**Screening crystals that contain tin for a target maximum zone-centre phonon frequency without LO shift**

The aim here is to find which of 9 crystals that contain tin has a maximum zone-centre phonon frequency without LO shift of 701.33 cm⁻¹ within 20.00 cm⁻¹, calculating the maximum zone-centre phonon frequency without LO shift with SevenNet-l3i5 in SevenNet 0.13.0 for one candidate at a time.

The table below lists the mean nearest-neighbour distance of each candidate, as known from earlier calculations.

| candidate | structure | mean nearest-neighbour distance (Å) |
|---|---|---|
| CaCuSnO4 | I4mm | 2.06 |
| Cu6AuSn | P4/mmm | 2.69 |
| ScTaSn2O6 | Pmm2 | 2.01 |
| Sr3HfSnO7 | I4mm | 2.19 |
| ZnCdSn2O4 | P4/mmm | 2.41 |
| Ba3Zr2SnO9 | Cmmm | 2.28 |
| SnPbTeSe | R3m | 3.10 |
| BaSrSnPbO6 | I-4 | 2.23 |
| AuPdSnSb | P3m1 | 2.79 |

Earlier results for crystals that contain tin show that those with a larger mean nearest-neighbour distance mostly have a lower maximum zone-centre phonon frequency without LO shift, and this guided the choice of candidates. The first calculation, for ZnCdSn2O4, gives a maximum zone-centre phonon frequency without LO shift of 251.79 cm⁻¹. To raise the value, the search moves to a smaller mean nearest-neighbour distance and takes ScTaSn2O6 (2.01 Å), which gives 706.13 cm⁻¹. At 706.13 cm⁻¹, the result for ScTaSn2O6 meets the target of 701.33 cm⁻¹, which ends the search after two runs.